## Searching crystals that contain indium for a chosen band gap

Among 9 crystals that contain indium, we looked for a crystal whose band gap came to 0.801 eV, to within 0.070 eV, running PW91 in FLEUR MaX-R8.1 for one candidate at a time. All the crystal structures had been relaxed beforehand with PBE, and those were the structures the calculations used. This was the mean atomic mass we already knew for each candidate:

```
candidate           mean atomic mass (u)
ScGaIn2O6 (R3)                     44.03
In2SbP (P-4m2)                     95.59
InNiAu (P6_3/mmc)                 123.49
InAs (wurtzite)                    94.87
AlGa3In2N6 (Cm)                    45.82
ScInN2 (P4/mmm)                    46.95
AlInO3 (Imma)                      37.96
InAs (zinc blende)                 94.87
Sc5In2N7 (R-3m)                    39.46
```

Earlier results for crystals that contain indium showed that those with a higher mean atomic mass mostly had a smaller band gap. We used that to guide the choice. Our first calculation was for AlInO3 and gave a band gap of 1.703 eV. With the result above the target, we chose InAs (wurtzite), which had a higher mean atomic mass at 94.87 u, and got 0.000 eV. To bring the value up, the next pick had a lower mean atomic mass. It was ScInN2, whose mean atomic mass was 46.95 u, and the result was 0.371 eV. It was too low, so we went for a crystal with a lower mean atomic mass. That was Sc5In2N7, at 39.46 u, and it came out at 0.792 eV. So this was the crystal we had been looking for.